# How to pick, from crystals that contain carbon, a crystal with a chosen shear modulus

The task is to pick, from 11 crystals that contain carbon, the one whose shear modulus is 21 GPa within 4 GPa. We work through the candidates one by one, using PET-OMat-S in UPET. Earlier calculations give the formation energy for every candidate, as shown in the following table.

```
candidate          formation energy (eV/atom)
SiSnC2 (I-42d)                          0.277
ScZn3C2 (P6/mmm)                        0.700
Si4Ge3SnPbC3 (Cm)                       0.459
Ta2SeC (Imm2)                          −0.311
Zr7HfC6N2 (C2/m)                       −1.195
SiGe6C3 (Cm)                            0.423
TaNb7C2N2 (Pm)                         −0.668
VGeSnC (P-4m2)                          0.552
TiTaAl2C4 (C2/m)                       −0.136
Nb3CN2 (C2/m)                          −0.829
ZrAlC2 (R-3m)                          −0.071
```

When we look at earlier results for crystals that contain carbon, a higher formation energy tends to go with a lower shear modulus. That gives us a sensible way to choose.

First up is Si4Ge3SnPbC3, for which we obtain 34 GPa. The result is above the target. Following the rule of thumb, we move to a higher formation energy and choose VGeSnC (0.552 eV/atom), which gives 18 GPa. This lies within the tolerance, so the search ends with this crystal.